For CsYCdSe3 (Cmcm), the share of Se replaced by Te giving a lattice parameter a of 4.338 Å, to within 0.010 Å, was sought through a series of calculations with PBE in SIESTA 5.4.2. The runs were restricted to the following settings: 0, 16.7, 66.7, 83.3 and 100 %.

The run at 0 % came first and gave 4.302 Å.

The value from the first run was too low, and that run had already used a setting at the limit of the range. This left settings on one side only. The run with 66.7 % gave 4.486 Å.

A straight line through the last two runs reached the target at about 13 %. The nearest available setting, 16.7 %, gave 4.331 Å.

With this value inside the tolerance, the search was complete after three runs.